**Finding a crystal with a given mean nearest-neighbour distance among crystals of four elements**

SevenNet-0 calculations in SevenNet are run on 14 crystals of four elements, one at a time, until one shows a mean nearest-neighbour distance of 2.1757 Å within 0.0200 Å. The following table gives the mean atomic mass, already known, for each candidate.

```
candidate	structure	mean atomic mass (u)
ZrTiGe2O6	I4mm	38.03
HfTiGe2O6	Fm-3m	46.76
Al2GaInP4	R3m	45.30
LuTiAl2O6	P4/mmm	37.28
Ta3Co3SiGe2	P-6	99.22
Ti3Co2PdGe3	Amm2	65.09
LuPb2AsS6	P4/mmm	85.67
Zr2HfTi3N6	C2/m	49.05
KHf2AlO6	P4/mmm	51.91
Mg2ZnCdO4	P4/mmm	36.30
SrMgFeH6	F-43m	19.31
Sr2HfRuO6	P4/mbm	55.08
RbNaMg2F6	P4/mmm	27.11
ZrGeSn2O8	I-4	44.11
```

In earlier results on crystals of four elements, the mean nearest-neighbour distance was mostly larger for those with a higher mean atomic mass. This trend guides the choice.

1. We begin with Ta3Co3SiGe2. Its mean nearest-neighbour distance comes out as 2.4467 Å.
2. Since the value exceeds the target, we pick Ti3Co2PdGe3, with a lower mean atomic mass of 65.09 u. Its result is 2.4741 Å.
3. The rule of thumb fails for Ti3Co2PdGe3, whose result is further from the target. Since the mean atomic mass does not tell the whole story, the search continues. To bring the value down, the next choice has a lower mean atomic mass: LuTiAl2O6, with 37.28 u, giving 1.9672 Å.
4. Drawing a straight line through the last two points gives a mean atomic mass of about 48.72 u for the target. Zr2HfTi3N6, with 49.05 u, is the nearest remaining candidate and gives 2.1418 Å.
5. The last two results, joined by a straight line, point to a mean atomic mass of roughly 51.34 u. Among those left, KHf2AlO6 is closest at 51.91 u, and its result is 2.1766 Å.

This crystal is the match, and the search concludes.